The aim is to find the share of Ta replaced by Mo at which TaC (rock salt) has a mean nearest-neighbour distance of 2.2191 Å, within 0.0030 Å. Method: r2SCAN in GPAW. Runs are possible only at the following settings: 0, 25, 50, 75 and 100 %.

The first run, at 50 %, gives 2.2043 Å. This falls short of the target. To find the direction, a second run is made at 0 %. The result is 2.2321 Å.

A linear estimate from the last two runs puts the target near 23 %. The closest setting, 25 %, gives 2.2197 Å. This meets the target of 2.2191 Å within the tolerance, and the search ends after three runs.